Among 12 crystals that contain gallium, we look for one with a band gap of 1.538 eV, within 0.090 eV. Each candidate is calculated in turn, using revTPSS in VASP 6.6.1. We already have the mean nearest-neighbour distance for each candidate from previous calculations:

```
candidate,structure,mean nearest-neighbour distance (Å)
Al2Ga2InAs5,Cm,2.4729
GaNi6Si,P4/mmm,2.4388
LiGa2Ru,Heusler,2.5859
AlGaIn2P4,I-4,2.4184
GaAlSb2,P-4m2,2.6607
GaN,rock salt,2.1181
GaInO3,R32,2.0402
Ga2Sn,P6_3/mmc,2.8834
ScGaIn2O6,R3,2.0540
Y2GaInS6,P-6m2,2.5305
GaAlN2,P3m1,1.9154
Sc3GaIn4N8,P3m1,2.1012
```

In earlier results for crystals that contain gallium, candidates with a larger mean nearest-neighbour distance have mostly had a smaller band gap, which points the search in a useful direction. We start with GaAlN2, whose band gap comes out as 2.574 eV. The result lies above the target. We therefore move to AlGaIn2P4, with a larger mean nearest-neighbour distance of 2.4184 Å, and obtain 1.569 eV. So this crystal is the answer, matching 1.538 eV closely enough.